One candidate at a time, EAM calculations in LAMMPS 22 Jul 2025 are used to find which of 15 crystals that contain cobalt reaches a Debye temperature of 356.6 K, to within 6.0 K. From earlier calculations, the mean nearest-neighbour distance is available for every candidate. These values are tabulated below.

| candidate | structure | mean nearest-neighbour distance (Å) |
|---|---|---|
| Co9Ag | Amm2 | 2.49 |
| Co5Cu | Cm | 2.50 |
| Co2Ni3Cu | Cm | 2.49 |
| FeCo2Ni | I-4m2 | 2.51 |
| Fe3CoNi5Pt3 | Pmmm | 2.51 |
| CoNi2Pt12 | I4/m | 2.68 |
| Co2CuAg3 | P2/m | 2.64 |
| Fe2CoPd3 | Amm2 | 2.61 |
| FeCo2Ni3 | P4mm | 2.50 |
| CoCu4 | I4/m | 2.54 |
| Co2AgPd | P-6m2 | 2.64 |
| Fe3Co2Pd5 | C2/m | 2.64 |
| CoCu5 | P-3m1 | 2.54 |
| Fe2CoNiPd2 | Amm2 | 2.58 |
| Fe2CoPd | R3m | 2.55 |

The selection was guided by earlier results for crystals that contain cobalt, according to which those with a larger mean nearest-neighbour distance mostly have a lower Debye temperature.

The search begins with Co2AgPd, which gives 314.0 K.

To raise the value, Fe2CoNiPd2 is calculated (mean nearest-neighbour distance 2.58 Å, smaller): 329.9 K.

Below target, hence a candidate with a smaller mean nearest-neighbour distance: Fe2CoPd (mean nearest-neighbour distance 2.55 Å) gives 330.8 K.

Too low. Next is FeCo2Ni, whose mean nearest-neighbour distance is smaller (2.51 Å). Result: 383.7 K.

To bring the value down, CoCu4 is calculated (mean nearest-neighbour distance 2.54 Å, larger): 361.6 K.

This matches the target within the tolerance, and the search ends with this crystal.